This section finds the thickness of a film with (11-20) faces that gives MgCdSeS (P3m1) a minimum direct gap of 2.474 eV, within 0.020 eV. All runs used r2SCAN as implemented in GPAW. Only 6.2, 8.3, 10.4 and 12.5 Å are available as settings for the runs.

The run at 8.3 Å gives 2.646 eV. Since the result is too high, we tried 12.5 Å to see the trend. It gives 2.376 eV.

Between 8.3 Å and 12.5 Å the result crosses the target, so the next setting is 10.4 Å. It gives 2.464 eV. The result is close enough to 2.474 eV, so no further runs were needed.